The band gap of crystals of space group Cm and the choice of a crystal

The question is which of 11 crystals of space group Cm has a band gap of 0.36 eV, within 0.04 eV. The band gap is calculated with LDA in GPAW 26.7.0, one candidate at a time. All structures used here had previously been relaxed with PBE+D3(BJ). The candidates and their known mean atomic mass are these:

| candidate | mean atomic mass (u) |
|---|---|
| Al2GaInSe6 | 71 |
| ZnSnS2 | 62 |
| Ta3MoSe3S5 | 86 |
| In6Se5S | 93 |
| Br2Cl3F3 | 40 |
| Sb2As2Te5Se | 111 |
| Al6Se5S | 49 |
| Ga6Se5S | 70 |
| CuBrCl | 60 |
| ZnCuAsCl | 60 |
| BiSbSe3 | 114 |

Earlier results for crystals of space group Cm show that those with a higher mean atomic mass mostly have a smaller band gap. The choice of candidate follows this rule.

The first candidate is Sb2As2Te5Se, with a band gap of 0.00 eV.

The result is too low, which points to a lower mean atomic mass. The next candidate is therefore In6Se5S, with a mean atomic mass of 93 u, and it gives 0.20 eV.

The last two results, joined by a straight line, point to a mean atomic mass of about 79 u. Of the remaining crystals, Ta3MoSe3S5, with 86 u, is closest and gives 0.00 eV.

Against expectation from the mean atomic mass, the result for Ta3MoSe3S5 lies further from the target. Further candidates follow. Since the result is too low, Ga6Se5S is taken next, with its lower mean atomic mass of 70 u. It gives 0.70 eV.

Drawn through the last two results, a straight line meets the target at a mean atomic mass of about 78 u. Nearest among those left is Al2GaInSe6, at 71 u. It yields 0.35 eV.

With this value inside the tolerance, the search is complete after five runs.